Target maximum gap near the Fermi level: candidates among sodium-doped crystals

We search 9 sodium-doped crystals for a maximum gap near the Fermi level of 2.0 eV, allowing 0.1 eV. The maximum gap near the Fermi level of each candidate is computed separately with PBEsol in the unnamed plane-wave code. The table lists the change in volume per atom for each candidate, taken from earlier calculations.

```
candidate	crystal structure	defect	change in volume (%)
Li2S	antifluorite	Na-doped, cell of 48 atoms	1.8
LiZrAlPd	F-43m	Na-doped, cell of 32 atoms	1.2
MgCoGeO4	Imma	Na-doped, cell of 28 atoms	0.6
Mg2PN3	Cmc2_1	Na-doped, cell of 48 atoms	1.0
Li7TaO6	R3	Na-doped, cell of 28 atoms	3.6
Mg2AlAgS4	I-42m	Na-doped, cell of 40 atoms	1.0
Sc4C3	I-43d	Na-doped, cell of 28 atoms	0.1
Mg5ZnO6	Amm2	Na-doped, cell of 48 atoms	0.8
MgO2	Pa-3	Na-doped, cell of 48 atoms	1.6
```

The choice is guided by earlier results for sodium-doped crystals: where the change in volume per atom is larger, the maximum gap near the Fermi level is mostly larger as well.

1. We begin with Na-doped Mg2PN3, which gives 3.5 eV.
2. To bring the value down, the next candidate has a smaller change in volume per atom. This is Na-doped Sc4C3 at 0.1 %, giving 0.3 eV.
3. A linear estimate from the last two results gives a change in volume per atom of about 0.6 %. The closest remaining candidate is Na-doped MgCoGeO4, at 0.6 %, which yields 0.5 eV.
4. This is too low, so the next candidate has a larger change in volume per atom: Na-doped Mg5ZnO6, with 0.8 %. It gives 2.4 eV.

Status: no match found. The rule guiding the search, together with the results so far, puts the required change in volume per atom between 0.6 % and 0.8 %. None of the candidates not yet computed lies there. Closest result: Na-doped Mg5ZnO6, with 2.4 eV.